Which of 13 crystals of three elements has a band gap of 5.853 eV within 0.200 eV? Band gap is calculated one candidate at a time with HSE06@PBE in GPAW 26.7.0. The structures used had been relaxed with PBE.

Candidates and their known mean atomic mass:

<table>
<tr><th>candidate</th><th>structure</th><th>mean atomic mass (u)</th></tr>
<tr><td>KAgBr2</td><td>P4/mmm</td><td>76.69</td></tr>
<tr><td>Si2GeN4</td><td>spinel</td><td>26.40</td></tr>
<tr><td>LiNbO3</td><td>R-3</td><td>29.57</td></tr>
<tr><td>RbAsF6</td><td>R-3</td><td>34.30</td></tr>
<tr><td>PbZrO3</td><td>P4mm</td><td>69.28</td></tr>
<tr><td>Ga8AsP7</td><td>F-43m</td><td>53.10</td></tr>
<tr><td>HfSnO4</td><td>I4_1md</td><td>60.20</td></tr>
<tr><td>Ca2SiO4</td><td>I4/mmm</td><td>24.61</td></tr>
<tr><td>LiZnAs</td><td>half-Heusler</td><td>49.08</td></tr>
<tr><td>Y4S5O</td><td>Cm</td><td>53.19</td></tr>
<tr><td>HfCO4</td><td>Cc</td><td>42.42</td></tr>
<tr><td>Hf3SnO8</td><td>P4/mmm</td><td>65.18</td></tr>
<tr><td>ZrSi2O6</td><td>C222</td><td>27.04</td></tr>
</table>

The search is guided by earlier results for crystals of three elements: where the mean atomic mass is higher, the band gap is mostly smaller.

First candidate: Ca2SiO4, 6.403 eV. The value is above the target, so the next candidate has a higher mean atomic mass. This is LiNbO3 (29.57 u), which gives 5.838 eV. Match found after two runs: this crystal meets 5.853 eV within tolerance.